For ZrTi2CrC4 (C2/m), which biaxial strain in the (001) plane brings the in-plane stress to 2.0 GPa? We accept a result within 0.5 GPa. Calculations are done with PET-OMat-S, using UPET. Runs are possible only at -1, -0.5, +0.5 and +1 %.

First run: -0.5 %. Result: -2.5 GPa. We try +0.5 % next, because the value is too low and more stretching needs more tensile stress. The run gives 2.3 GPa. Close enough. The search stops after two runs. To hit 2.0 GPa exactly, the setting would be about +0.438 %. This is an interpolation between the runs.